Dependence of the mean nearest-neighbour distance of Li2NbSe2 (P-4m2) on the biaxial strain in the (001) plane

This section determines the biaxial strain in the (001) plane that brings the mean nearest-neighbour distance of Li2NbSe2 (P-4m2) to 2.567 Å, to within 0.001 Å, using r2SCAN as implemented in GPAW 26.7.0. Calculations are available only at the settings 0, +0.8, +1.6 and +2.4 %.

Starting at 0 %, the calculation produces 2.552 Å.
It is established that stretching a crystal usually moves its atoms apart. Since the value so far is too low, the search moved to +1.6 %, where the calculation gave 2.567 Å.
This meets the target of 2.567 Å within the tolerance, and the search concludes after two runs.